Finding the biaxial strain in the (001) plane that gives NbTeF2 (P4/mmm) a chosen Fermi velocity

The question here is at which biaxial strain in the (001) plane the Fermi velocity of NbTeF2 (P4/mmm) reaches 4.36 ×10⁵ m/s, to within 0.02 ×10⁵ m/s. We answer it with PBEsol calculations in VASP. Keep in mind that the search is limited to the settings 0, +1.2, +2.4 and +3.6 %, because runs can only be carried out at these.

At 0 %, the starting point, the calculation yields 4.67 ×10⁵ m/s. We started at the edge of the range of settings. That result was too high, which left only the settings on one side as candidates. Of these, +1.2 % came next, with a result of 4.52 ×10⁵ m/s. A straight line through the last two runs reaches the target at about +2.5 %. The nearest available setting is +2.4 %, which gives 4.36 ×10⁵ m/s. That is close enough to the target of 4.36 ×10⁵ m/s, and no further runs were needed. In total the search took three runs.